Our question is simple to state: what biaxial strain in the (001) plane brings the minimum direct gap of Zn3P2 (P4_2/nmc) to 0.504 eV, to within 0.010 eV? Calculations with r2SCAN in VASP will tell us. Runs are available at -3, -2, -1 and 0 % and at no other settings.

We start at 0 % and get 0.696 eV.

The value from the first run, made at the end of the range, is too high. The remaining settings all lie on one side, so -2 % comes next. It yields 0.601 eV.

We moved in the right direction, just not far enough. At -3 % we get 0.502 eV.

That is within the tolerance, and no further runs are needed.

The runs described so far are summarised below, in the order in which they were done.

```
strain (%)  minimum direct gap (eV)
0                             0.696
-2                            0.601
-3                            0.502
```